**Target effective hole mass across crystals of space group R3m**

One at a time, 12 crystals of space group R3m are calculated with PBE+D3(BJ) in the unnamed plane-wave code until one reaches an effective hole mass of 0.844 mₑ, within 0.030 mₑ.

For each candidate, the band gap from earlier calculations is as follows:

| candidate | band gap (eV) |
|---|---|
| Sc2TeSeS | 0.916 |
| CdPbTeSe | 0.834 |
| HgPbTeSe | 0.636 |
| LuTlAsCl | 1.743 |
| BiSbSeS2 | 0.304 |
| In4Se3S | 0.319 |
| LiYI2F2 | 1.512 |
| In8TeSe6S | 0.338 |
| Sb2Te2S | 0.451 |
| MoTeSe | 0.567 |
| ScSbTe2S | 0.709 |
| Bi2TeSeS | 0.811 |

Among crystals of space group R3m, earlier results link a larger band gap to a larger effective hole mass in most cases. The search uses this. The first candidate is BiSbSeS2, with an effective hole mass of 0.348 mₑ. Too low, so the search moves to a larger band gap and takes Sc2TeSeS (0.916 eV), which yields 0.254 mₑ. Against the rule of thumb, Sc2TeSeS lands further from the target. The band gap alone does not decide the outcome, and the search continues. A larger band gap should raise the result, so LuTlAsCl (1.743 eV) follows and gives 0.834 mₑ. This crystal fits the target, and no further candidates are needed.